At what biaxial strain in the (0001) plane does the minimum direct gap of WMo3Se5S3 (P3m1) reach 0.804 eV, within 0.010 eV? Calculations with GFN1-xTB in tblite answer the question. Runs were possible at a fixed set of values, namely 0, +0.8, +1.6 and +2.4 %.

At 0 %, the first calculation yields 0.885 eV.

The first run sat at one end of the range of settings, and its result came out too high. That leaves settings on one side only. The next run, at +1.6 %, gives 0.715 eV.

Drawing a straight line through the last two results points to about +0.76 %. The closest setting we can use is +0.8 %. It gives 0.797 eV.

This result is close enough to the target of 0.804 eV. The search is over after three runs.